Which of 12 crystals that contain indium reaches a mean nearest-neighbour distance of 2.7979 Å? A deviation of up to 0.0300 Å is accepted. The candidates are calculated one after the other, using PBEsol in GPAW 26.7.0. The candidates and their known mean atomic masses are as follows.

```json
[
  {"candidate": "InP", "structure": "WC type", "mean atomic mass (u)": 72.9},
  {"candidate": "InFeMo", "structure": "I4mm", "mean atomic mass (u)": 88.9},
  {"candidate": "Ga3InSbAs3", "structure": "Amm2", "mean atomic mass (u)": 83.8},
  {"candidate": "LiInS2", "structure": "P3m1", "mean atomic mass (u)": 46.5},
  {"candidate": "Y3InPN3", "structure": "P4/mmm", "mean atomic mass (u)": 56.8},
  {"candidate": "AlGa2In3Te6", "structure": "Cm", "mean atomic mass (u)": 106.4},
  {"candidate": "InSb", "structure": "CsCl type", "mean atomic mass (u)": 118.3},
  {"candidate": "LuMgIn3Tl3", "structure": "P-4m2", "mean atomic mass (u)": 144.6},
  {"candidate": "InGe", "structure": "I-4m2", "mean atomic mass (u)": 93.7},
  {"candidate": "ScVInC", "structure": "P-6m2", "mean atomic mass (u)": 55.7},
  {"candidate": "Al2GaInS6", "structure": "Cm", "mean atomic mass (u)": 43.1},
  {"candidate": "Cs2InAgBr2Cl4", "structure": "I4/mmm", "mean atomic mass (u)": 79.0}
]
```

The choice of candidates relies on earlier results for crystals that contain indium. There, the mean nearest-neighbour distance mostly rises with the mean atomic mass. Those with a higher mean atomic mass mostly have a larger mean nearest-neighbour distance. First, LuMgIn3Tl3 is tried. Its mean nearest-neighbour distance is 3.1993 Å. The last result is too high. A crystal with a lower mean atomic mass is next. This is AlGa2In3Te6, with a mean atomic mass of 106.4 u. It gives 2.9200 Å. The last two results define a straight line. It reaches the target near a mean atomic mass of 89.7 u. InFeMo is the nearest candidate left, at 88.9 u. It gives 2.5702 Å. Linear estimate: mean atomic mass of about 100.3 u. Nearest remaining candidate: InGe, at 93.7 u. Result: 2.8132 Å. This crystal is the one sought. The search ends after four runs.